Runs with r2SCAN+rVV10 in the unnamed plane-wave code are used to determine the thickness of a film with (11-20) faces at which Al2PN (P3m1) has a surface energy of 0.93 J/m², within 0.03 J/m². Runs can be carried out at 5.2, 7, 8.7 and 10.5 Å, and nowhere in between.

The search begins at 8.7 Å, which gives 0.52 J/m². The value is below the target. One run alone does not indicate the direction, so a second is made at 10.5 Å, giving 0.41 J/m². That step took the value further from the target. Trying the other side, at 5.2 Å, gives 0.93 J/m². As this is within the tolerance around the target, the search ends.

Each calculation mentioned above appears in the following table, ordered as it was run.

| thickness (Å) | surface energy (J/m²) |
|---|---|
| 8.7 | 0.52 |
| 10.5 | 0.41 |
| 5.2 | 0.93 |